We have 10 films that contain silicon and want one whose minimum direct gap is 3.045 eV, give or take 0.100 eV. The minimum direct gap is calculated with PBEsol in the unnamed code, one candidate at a time.

From previous calculations we know the mean nearest-neighbour distance for every candidate. Here they are:

| candidate | crystal structure | film | mean nearest-neighbour distance (Å) |
|---|---|---|---|
| CdSiP2(110) | I-42d | 6.0 Å | 2.280 |
| SiGeN2O(001) | P2_1 | 14.4 Å | 1.699 |
| SnSiO4(100) | I-4 | 5.3 Å | 1.704 |
| Cd2SiSnP4(100) | I-4 | 11.5 Å | 2.351 |
| HfSiO4(100) | Pmn2_1 | 6.0 Å | 1.745 |
| Si4Ge3SnC2(010) | Cm | 3.6 Å | 1.990 |
| ZrSiC2(11-20) | P3m1 | 6.6 Å | 1.940 |
| Lu2Si2O7(110) | C2/m | 5.3 Å | 1.726 |
| WMoSi2C4(11-20) | P3m1 | 4.6 Å | 1.873 |
| Si3GeSnC3(11-20) | R3m | 6.7 Å | 1.937 |

Previous calculations on films that contain silicon show a pattern: where the mean nearest-neighbour distance is larger, the minimum direct gap is mostly smaller. This steers our choice. The first candidate is WMoSi2C4(11-20), and it gives 0.282 eV. The value is too low, so we went for SiGeN2O(001), which has a smaller mean nearest-neighbour distance of 1.699 Å. It gives 3.011 eV. This is the one we were looking for, found after two runs.